Using MACE-MPA-0+D3(BJ) in MACE 0.3.16, I looked for the biaxial strain in the (001) plane at which the mean nearest-neighbour distance of Sr3ZrTi2O9 (Cmmm) equals 2.099 Å to within 0.001 Å. Only the following settings could be computed: -2.25, -1.5, -0.75 and 0 %.

I began with 0 %, which gives 2.114 Å. So far the value was too high. It is well established that stretching a crystal usually moves its atoms apart, so the next setting to try was −0.75 %, and it gave 2.106 Å. Fitting a straight line to the last two runs points to about −1.41 %. The nearest setting, −1.5 %, gives 2.098 Å. Since this is within the tolerance, there was no need for another run.

Laid out in one place, and in the order in which they were made, the runs look like this.

| strain (%) | mean nearest-neighbour distance (Å) |
|---|---|
| 0 | 2.114 |
| −0.75 | 2.106 |
| −1.5 | 2.098 |